The target was a minimum direct gap of 3.467 eV, within 0.090 eV, among 11 sheets that contain antimony. Each candidate was calculated separately with rev-vdW-DF2 in VASP 6.6.1.

Values of the mean nearest-neighbour distance, taken from earlier calculations, were available for all candidates and are listed below.

| candidate | form | mean nearest-neighbour distance (Å) |
|---|---|---|
| Sb4Te2Se3S | 2 layers | 2.875 |
| Ge2BiSb3Te8 | single layer | 2.975 |
| Bi2Sb2Te5S | single layer | 2.989 |
| BiSb3Te2Se4 | single layer | 2.861 |
| BiSb3Te6 | single layer | 3.039 |
| SbBrO | single layer | 2.553 |
| Sb4Te4SeS | single layer | 2.910 |
| Ge2BiSbS5 | single layer | 2.707 |
| Ge3Sb2O9 | 2 layers | 1.793 |
| Sb4Se3S3 | single layer | 2.581 |
| Bi3SbTe6 | 2 layers | 3.081 |

For sheets that contain antimony, earlier results showed that the minimum direct gap was mostly smaller where the mean nearest-neighbour distance was larger. The search made use of this.

The search started with BiSb3Te6, for which the result was 0.950 eV. This was too low, so a crystal with a smaller mean nearest-neighbour distance came next: Ge3Sb2O9, with 1.793 Å. It gave 3.511 eV. This crystal met the tolerance, and the search stopped after two runs.